# On the strain along [11-20] under uniaxial stress needed for a given density in PdTe2 (CdI2 type)

For PdTe2 (CdI2 type), the aim is a density of 8.071 g/cm³, within 0.005 g/cm³, and the strain along [11-20] under uniaxial stress needed for it is sought through calculations with r2SCAN in the unnamed code. Runs could be performed at -4.5, -3, -1.5 and 0 % and at no other settings.

The search begins at -3 %, which gives 8.037 g/cm³. The value so far was too low. Since stretching a crystal usually lowers its density, the next run moved to -4.5 %, which gave 8.069 g/cm³. That result is within the tolerance, and no further runs were needed.